Finding the biaxial strain in its plane that gives WMoSe2S2 (single layer) a chosen maximum zone-centre phonon frequency without LO shift

Using tblite 0.8.0 with GFN1-xTB, we search for the biaxial strain in its plane at which WMoSe2S2 (single layer) reaches a maximum zone-centre phonon frequency without LO shift of 398.8 cm⁻¹, within 0.9 cm⁻¹. Calculations are available only at the following settings: 0, +0.8, +1.6 and +3.2 %.

A first run at 0 % yields 403.8 cm⁻¹. Since the first run already sat at one end of the range of settings and its value was too high, the remaining candidates all lie on one side of it. Of these, +0.8 % comes next, and it gives 399.2 cm⁻¹. With this, the target of 398.8 cm⁻¹ is met within the tolerance, and the search is complete.